# Looking through crystals that contain tantalum for a suitable band gap

The task is to find which of 10 crystals that contain tantalum comes to a band gap of 3.179 eV, allowing 0.100 eV. The candidates are calculated with rSCAN in Quantum ESPRESSO 7.5, one at a time. A separate method, r2SCAN, was used to relax the crystal structures before these calculations were made. For every candidate, the mean atomic mass is already available, as shown below.

| candidate | structure | mean atomic mass (u) |
|---|---|---|
| Sc2TaNbO8 | Cm | 40.98 |
| Ta2Ru3MoSi3 | Amm2 | 93.92 |
| Na3Ta2NbB2O12 | Amm2 | 36.87 |
| TaAl | P4/mmm | 103.97 |
| TaP | I4_1md | 105.96 |
| KNaTa2O6 | R3 | 52.00 |
| Ta2NbRu4W | P4mm | 130.37 |
| Ta3NbO10 | Pm | 56.84 |
| Ta2O5 | Pbam | 63.13 |
| TiTaWSi6 | P2 | 64.57 |

For crystals that contain tantalum, previous calculations suggest that a higher mean atomic mass usually goes together with a smaller value of the band gap. The search made use of this trend.

For the first candidate, TaP, the calculated band gap is 0.000 eV. The value is too low. The next choice is therefore Ta3NbO10, which has a lower mean atomic mass of 56.84 u, and its result is 3.079 eV. This matches the target of 3.179 eV within the tolerance, so the search among the crystals ends here.